We sought, among 11 crystals of space group Pnma, a crystal with a linear thermal expansion coefficient at 300 K of 5.2 ×10⁻⁶/K to within 0.8 ×10⁻⁶/K. Candidates were calculated one after another with PBEsol using VASP. Earlier calculations provide the Debye temperature for all candidates, as summarised below.

<table>
<tr><th>candidate</th><th>elastic Debye temperature (K)</th></tr>
<tr><td>Ba2Si</td><td>169</td></tr>
<tr><td>HfFeSi</td><td>437</td></tr>
<tr><td>TaPdSi</td><td>374</td></tr>
<tr><td>BaCl2</td><td>192</td></tr>
<tr><td>NbPdSi</td><td>446</td></tr>
<tr><td>TiB</td><td>978</td></tr>
<tr><td>Sr2Sn</td><td>181</td></tr>
<tr><td>MoP</td><td>561</td></tr>
<tr><td>BaBr2</td><td>152</td></tr>
<tr><td>HfPdSi</td><td>402</td></tr>
<tr><td>PbBr2</td><td>112</td></tr>
</table>

Earlier results for crystals of space group Pnma show that those with a higher Debye temperature mostly have a smaller linear thermal expansion coefficient at 300 K. This trend was used to guide the choice among the candidates.

For Ba2Si, the first candidate, the calculation yields 15.6 ×10⁻⁶/K.

With the value above the target, the search moved to NbPdSi, a crystal with a higher Debye temperature (446 K), which gives 7.6 ×10⁻⁶/K.

Fitting a straight line to the last two points, the target corresponds to a Debye temperature near 529 K. MoP, at 561 K, is the nearest candidate left and yields 6.4 ×10⁻⁶/K.

As the result exceeds the target, we turned to a crystal with a higher Debye temperature, namely TiB (978 K), which yields 5.6 ×10⁻⁶/K.

As this value matches the target within the tolerance, the search ends with this crystal, after four runs in total.